The aim of this search is to find which of 13 point defects in crystals that contain mercury has a change in volume per atom of -0.91 %, within 0.20 %. The change in volume per atom is calculated with SevenNet-0 in SevenNet for one candidate at a time.

The distance to the site's neighbours of each candidate, known from earlier calculations, is listed in the table below.

```
candidate    crystal structure                      defect  mean distance to neighbours (Å)
HgCdTe2                    R3m  In-doped, cell of 28 atoms                             2.88
CdHg5S6                     Pm                      20% Al                             2.35
Zn3Hg2PbSe6                 Cm  Al-doped, cell of 36 atoms                             2.44
GaCuHg2S4                  I-4                      25% Ag                             2.55
ZnHgS2                    P3m1                    11.1% Ga                             2.33
Cd3Hg4Te7                  R3m                     14.3% P                             2.64
Cd2HgTe3                    Pm  In-doped, cell of 24 atoms                             2.90
ZnHgTeSe                   R3m  Cu-doped, cell of 28 atoms                             2.50
Hg4Pt                    Im-3m                       5% Mg                             2.71
CdHgTeSe                  P3m1  Al-doped, cell of 36 atoms                             2.60
Na6HgSb                  P-6m2  Sn-doped, cell of 48 atoms                             3.41
CaHg                 CsCl type  Ga-doped, cell of 32 atoms                             3.23
Ag2HgSiS4                I-42m  In-doped, cell of 32 atoms                             2.60
```

The choice was guided by a trend seen in earlier results for point defects in crystals that contain mercury, namely that a larger distance to the site's neighbours mostly comes with a larger change in volume per atom.

As a starting point, CdHg5S6 with 20% Al is calculated, giving a change in volume per atom of -3.52 %. As this is below the target, the next candidate is In-doped HgCdTe2, whose distance to the site's neighbours of 2.88 Å is larger. Its calculation yields 0.34 %. By a linear estimate from the last two runs, the target lies at a distance to the site's neighbours of about 2.71 Å. The calculation for the nearest remaining candidate, Hg4Pt with 5% Mg with 2.71 Å, gives -0.85 %. With this result the search is complete: this crystal is the one that was looked for, and it took three runs to find it.